We want to find the thickness of a film with (111) faces at which Al3Rh (Cu3Au type) has a work function of 4.43 eV, give or take 0.01 eV. To do so, we run calculations with PBEsol in GPAW. It helps to keep in mind that the calculations cover just 4.4, 6.7, 8.9 and 11.1 Å, and nothing beyond these settings.

The search opens at 11.1 Å, with a result of 4.39 eV. The first run already used a setting at one end of the available range, and its result came out too low. That leaves only settings on one side to try, so the next run uses 6.7 Å. It gives 4.46 eV.

With the target caught between 6.7 Å and 11.1 Å, a run at 8.9 Å comes next. The result is 4.43 eV. This is close enough to the target of 4.43 eV, so the search stops after three runs.